## Finding the number of layers that gives CdI2 (CdI2 type) a chosen electron affinity

This section follows a search for the number of layers at which the electron affinity of CdI2 (CdI2 type) equals 4.019 eV within 0.003 eV, using LDA in GPAW. Before these calculations, the structures were relaxed with a different method, r2SCAN+rVV10. We cannot choose the setting freely, because runs are possible only at 1, 2, 3 and 4 layers.

The search begins at 1 layer, where the value is 3.877 eV. Since the first run, made at the end of the range, gave a value that was too low, every setting that could raise it lies on the same side. We take 2 layers next and find 3.989 eV. The last step went the right way but not far enough, so the next run is at 4 layers, further on. It gives 4.021 eV. This agrees with the target within the tolerance, which concludes the search.